Problem: at which strain along [100] under uniaxial stress does the minimum direct gap of Ba2SrTi3O9 (Amm2) reach 2.56 eV, within 0.02 eV? We answer this with PBE calculations in CP2K. These values were computed on structures relaxed beforehand with r2SCAN. Calculations are available only at the following settings: -2.25, -1.5, -0.75 and 0 %.

A first calculation at −0.75 % returns 2.44 eV. One run cannot show whether to increase or decrease the setting, and the value is too low. At 0 % we obtain 2.38 eV. Next, a straight line through the two latest points suggests about −2.25 %. The nearest available choice, −2.25 %, yields 2.61 eV. Fitting a straight line to the last two results puts the target at roughly −1.76 %. Running at −1.5 %, the nearest setting, gives 2.53 eV. Here the search ends without success. The results for −2.25 % and −1.5 %, two neighbouring settings, bracket the target of 2.56 eV, and neither is close enough. We report −1.5 % as the closest, with 2.53 eV. A straight line between the two would reach the target at about −1.78 %.